The task: among 11 crystals of three elements, find one with an elastic constant C11 of 274.7 GPa, within 9.0 GPa. Each candidate is calculated in turn with PET-MAD-S 1.6 in UPET.

The mean nearest-neighbour distance of every candidate is known from earlier calculations. Here they are.

```
candidate         mean nearest-neighbour distance (Å)
ZrSnSe4 (P-4m2)                                  2.64
Al3Cu3Ag (R3m)                                   2.62
HfSiC2 (P6_3mc)                                  1.96
Zn6As3P (R-3m)                                   2.47
Zn3Te2Se (P3m1)                                  2.55
Na2Zr3Cl8 (R3m)                                  2.65
CdCuS2 (P3m1)                                    2.35
ZnSiBi2 (P3m1)                                   2.69
ZnPb2Se3 (P-3m1)                                 2.90
Nb2Se8I (I422)                                   2.52
Zr2W3N5 (P-6m2)                                  2.19
```

For crystals of three elements, earlier results help. When the mean nearest-neighbour distance is larger, the elastic constant C11 is mostly lower. The choice follows this trend.

For Nb2Se8I, the first candidate, the calculation gives 25.3 GPa.

That is too low. So a crystal with a smaller mean nearest-neighbour distance comes next: HfSiC2, whose mean nearest-neighbour distance is 1.96 Å. It gives 280.0 GPa.

This is within the tolerance. It is the crystal we were looking for.